Adjusting the biaxial strain in the (001) plane until Co3Ir (Cmmm) has the required mean nearest-neighbour distance

Which biaxial strain in the (001) plane puts the mean nearest-neighbour distance of Co3Ir (Cmmm) at 2.5022 Å, within 0.0050 Å? Calculations with SevenNet-l3i5 in SevenNet settle it. Runs are only available at -3, -1.5, 0, +1.5 and +3 %.

First run at 0 %, result 2.5345 Å. The value is too high, and since stretching a crystal usually moves its atoms apart, the next run uses -3 %. It gives 2.4621 Å. The last two runs, joined by a straight line, put the target near -1.3 %. The closest available, -1.5 %, gives 2.5002 Å. Close enough to 2.5022 Å, so that ends the search after three runs.

The table lists every run from above in the order it was made.

<table>
<tr><th>strain (%)</th><th>mean nearest-neighbour distance (Å)</th></tr>
<tr><td>0</td><td>2.5345</td></tr>
<tr><td>-3</td><td>2.4621</td></tr>
<tr><td>-1.5</td><td>2.5002</td></tr>
</table>